The question is which biaxial strain in the (0001) plane gives Co7Rh3 (P3m1) an in-plane stress of 6.7 GPa, allowing 0.8 GPa. It is settled by PET-OMat-S calculations in UPET. Runs exist for -2, -1, +1 and +2 % only.

The first run, at -2 %, gives -9.6 GPa.

It is known that more stretching needs more tensile stress. With the current value too low, the next run uses -1 % and yields -4.3 GPa.

A straight line through the last two runs reaches the target at about +1.1 %. The nearest available setting is +1 %, which gives 3.5 GPa.

Drawing a straight line through the two latest results puts the target near +1.8 %. At +2 %, the nearest setting, the result is 6.8 GPa.

That result meets the target of 6.7 GPa within the tolerance, so no further runs are needed.